This record covers a search among 15 films with (11-20) faces for a surface energy of 1.31 J/m² within 0.10 J/m². The surface energy of each candidate was calculated individually, using PET-OMAD-S in UPET 0.3.1. The table below records the mean nearest-neighbour distance of each candidate, as obtained in earlier calculations.

```
candidate         crystal structure    film  mean nearest-neighbour distance (Å)
CuScO2(11-20)              P6_3/mmc   4.9 Å                               1.8652
TaWC(11-20)                    P3m1   7.7 Å                               2.0889
Al4SbP3(11-20)                  R3m   4.0 Å                               2.3417
ScAuSi(11-20)                 P-6m2   4.2 Å                               2.5979
PtTeSe(11-20)                  P3m1   9.8 Å                               2.5001
SnPbTeS(11-20)                  R3m   8.8 Å                               2.7495
ZnCdSe2(11-20)                  R3m   8.3 Å                               2.4520
Ga2AsP(11-20)                  P3m1   5.9 Å                               2.3551
CsLuS2(11-20)                  R-3m   7.9 Å                               2.7756
GaInBiAs(11-20)                 R3m  11.0 Å                               2.5656
CoPdO2(11-20)                  R-3m   5.6 Å                               1.8599
Cd3SeS2(11-20)                P-3m1   7.7 Å                               2.5626
Zr2Ti2C3N(11-20)               R-3m   6.3 Å                               2.0450
GaTlAsP(11-20)                 P3m1   6.1 Å                               2.4400
HfMoN2(11-20)                 P-6m2   5.4 Å                               2.1040
```

For films with (11-20) faces, earlier results indicated that the surface energy was mostly lower where the mean nearest-neighbour distance was larger. The search made use of this.

A first calculation for GaTlAsP(11-20) returned 0.43 J/m². Since the value fell short of the target, HfMoN2(11-20) was chosen for its smaller mean nearest-neighbour distance of 2.1040 Å. The result was 1.26 J/m². This crystal matched the requirement, and the search ended after two runs.